Here we search 11 crystals that contain aluminium for an effective hole mass of 0.72 mₑ, to within 0.02 mₑ. Each candidate is calculated in turn with PBEsol+D3, using GPAW 26.7.0. For the record, PBEsol was used to relax the crystal structures before these values were calculated. The table below shows each candidate's minimum direct gap, as found in earlier calculations.

| candidate | structure | minimum direct gap (eV) |
|---|---|---|
| Al7GaN8 | Cm | 3.795 |
| Al3InP4 | P-4m2 | 1.460 |
| Al7InN8 | Cm | 2.600 |
| Al2SbAs | R3m | 0.427 |
| AlGaInAs3 | Imm2 | 0.476 |
| Al2GaInN4 | P3m1 | 1.232 |
| Al4As3P | Amm2 | 1.319 |
| Ga3AlN4 | Pm | 2.482 |
| Al2InAsP2 | P3m1 | 1.606 |
| Al4AsP3 | Cm | 1.580 |
| AlGaHgSe4 | I-4 | 1.352 |

In earlier results for crystals that contain aluminium, a larger effective hole mass mostly came with a larger minimum direct gap, so the minimum direct gap serves as a guide.

The first candidate is Al4As3P, with an effective hole mass of 0.25 mₑ.

Below target. Next is Ga3AlN4, chosen for its larger minimum direct gap (2.482 eV), and it gives 0.49 mₑ.

The last two results, taken on a straight line, suggest a minimum direct gap of roughly 3.597 eV. Nearest to that among the rest is Al7GaN8 (3.795 eV), giving 0.72 mₑ.

This crystal meets the target, so the search is done.